### Looking among films that contain antimony for one with the wanted electron affinity

Among 12 films that contain antimony, I looked for one with an electron affinity of 2.3 eV to within 0.1 eV. The calculations were done with PBE in Quantum ESPRESSO, one candidate at a time. We already have the mean nearest-neighbour distance of each candidate from earlier calculations. I have listed them here:

```
candidate	crystal structure	film	mean nearest-neighbour distance (Å)
Na3Sb(0001)	P6_3/mmc	4.8 Å	3.0706
SrSb2O6(11-20)	P-31m	5.4 Å	1.9885
Li3Sb(0001)	P6_3/mmc	16.7 Å	2.6807
Al2InSbP2(010)	–	12 Å, Sb at the surface	2.4290
Na3Li3Sb2(11-20)	P3m1	12.7 Å	2.9138
Bi2Sb2Te3Se3(010)	Cm	8.4 Å	2.7275
Cs5Sr2BiSb2(100)	I4mm	12.0 Å	3.6506
In5Sb2As3(100)	Imm2	6.8 Å	2.7107
La2AgIrSb2(11-20)	R3m	9.5 Å	2.7609
Al2In2SbP3(11-20)	–	8 Å, Sb at the surface	2.4332
Al2SbAs(11-20)	P3m1	8.4 Å	2.5096
BiSb(010)	P2_1/m	6.7 Å	2.8845
```

In earlier results for films that contain antimony, the ones with a larger mean nearest-neighbour distance were mostly the ones whose electron affinity was smaller, and that guided the order of the search.

1. The first calculation, for Cs5Sr2BiSb2(100), gave 2.0 eV.
2. That is too low, so the next candidate has a smaller mean nearest-neighbour distance: Na3Sb(0001), with 3.0706 Å. It gave 2.2 eV.

That matches the target of 2.3 eV within the tolerance, so this is the crystal I was looking for. It took two runs to find it.